**Tuning the film height of Bi2Se3 (single layer) through the biaxial strain in its plane**

The question is at which biaxial strain in its plane the film height of Bi2Se3 (single layer) reaches 6.893 Å, to within 0.010 Å. Calculations with VASP 6.6.1 at the PBE level are used to answer it. Calculations are, however, available only at 0, +1, +2 and +3 %, so the answer must be drawn from these settings alone.

The first run, at 0 %, gives 7.037 Å. +1 % is taken next, because the first run, made at the outermost setting, returned a value that was too high and so left only one direction open. The value at +1 % is 6.962 Å. Drawing a straight line through the two most recent results, one expects the target at roughly +1.9 %. At +2 %, the nearest available setting, the value is 6.888 Å. The target of 6.893 Å is thereby met to within the tolerance, and the search stops here.

All the runs discussed in this section are collected below, in order of execution.

| strain (%) | height (Å) |
|---|---|
| 0 | 7.037 |
| 1 | 6.962 |
| 2 | 6.888 |